The question addressed here is which thickness of a film with (100) faces gives PtIr (C2/m) a density of states near the Fermi level of 1.490 states/eV per atom, with a tolerance of 0.010 states/eV per atom. The answer is obtained from PBE calculations in GPAW. The set of admissible settings is restricted to 4.5, 9, 13.5 and 18 Å.

The first run, at 4.5 Å, gives 1.676 states/eV per atom. At the extreme setting used first, the computed value is too high. The remaining settings lie on a single side, and 9 Å is taken next. It gives 1.487 states/eV per atom. This is sufficiently close to 1.490 states/eV per atom, and the search concludes at this point.